Goal: find the pressure that brings the lattice parameter a of GaP (zinc blende) to 5.455 Å, give or take 0.007 Å. Method: MS2, code: GPAW. The setup allows runs at 0, 2, 4 and 8 GPa and at nothing in between.

We start at 0 GPa and get 5.493 Å. Our last value was too high, and since pressure usually shortens the lattice parameters, we know where to look next. The run at 4 GPa gives 5.419 Å. The linear estimate from the two latest results is about 2.1 GPa. At 2 GPa, the nearest available setting, the result is 5.454 Å. This is close enough to the target of 5.455 Å, and the search stops after three runs.